The aim is to find the shear strain between [110] and [001] at which PbTe (rock salt) has a band gap of 0.92 eV, within 0.01 eV. The runs use r2SCAN in the unnamed code. Runs can be made at 0, +1.2, +2.4 and +3.6 % only.

The first run, at +3.6 %, gives 0.83 eV.

A result that is too low at an extreme setting leaves settings on one side only. The search therefore continued with +1.2 %. This run gave 1.01 eV.

The last two runs define a straight line. It meets the target at about +2.4 %. The next run is at +2.4 %, the nearest setting. The result is 0.92 eV.

The value is within the tolerance of the target, so the search stopped.